Candidates from point defects in crystals that contain bromine with a prescribed maximum gap near the Fermi level

This section describes a search among 9 point defects in crystals that contain bromine for a maximum gap near the Fermi level of 0.5 eV (tolerance 0.1 eV). Candidates were calculated sequentially with PBE+D3(BJ) in the unnamed code. The change in volume per atom of each candidate, as known from earlier calculations, is listed in the table below.

\begin{tabular}{lrrr}
\hline
candidate & crystal structure & defect & change in volume (\%) \\
\hline
NaLiNb2Br12 & Pc & S-doped, cell of 32 atoms & 0.34 \\
Al2PBrCl2 & P2/m & Zr-doped, cell of 24 atoms & 1.36 \\
MoTe4Br & P-1 & Sb-doped, cell of 24 atoms & -1.23 \\
ZrHfBr8 & P2 & Te-doped, cell of 40 atoms & 0.61 \\
Cd2BrCl3 & P3m1 & S-doped, cell of 24 atoms & -1.10 \\
Ti2BrN2Cl & Pmm2 & S-doped, cell of 24 atoms & -0.92 \\
Te6Br2O11 & Cmcm & Bi-doped, cell of 38 atoms & 1.16 \\
Ir2Br3Cl3 & Pm & Se-doped, cell of 32 atoms & -0.01 \\
VBrCl & Cm & S-doped, cell of 36 atoms & -1.16 \\
\hline
\end{tabular}

The choice of the next candidate draws on earlier results for point defects in crystals that contain bromine, in which a larger change in volume per atom was mostly accompanied by a larger maximum gap near the Fermi level. The first calculation, for S-doped VBrCl, yields a maximum gap near the Fermi level of 1.0 eV. Since the result is too high, a candidate with a smaller change in volume per atom was selected, namely Sb-doped MoTe4Br (-1.23 %), which gives 0.5 eV. This crystal meets the requirement, and no further candidates were examined.